Problem: find the biaxial strain in the (010) plane for which the density of NbV (Cmmm) is 7.45 g/cm³, within 0.01 g/cm³. Method: calculations with PBE, carried out in GPAW. Runs are possible at -2.4, -1.2, 0, +1.2 and +2.4 % and at no other setting.

The search begins with a run at -2.4 %, which gives 7.67 g/cm³.
The value so far is too high. Since stretching a crystal usually lowers its density, the next setting to try is -1.2 %, which gives 7.58 g/cm³.
From a straight line through the two latest points, the target should be near +0.5 %. At 0 %, the nearest possible setting, we get 7.51 g/cm³.
A linear estimate based on the last two runs gives about +1.0 %. Running at the nearest setting, +1.2 %, yields 7.45 g/cm³.
The search is therefore complete after four runs, with the result within the tolerance.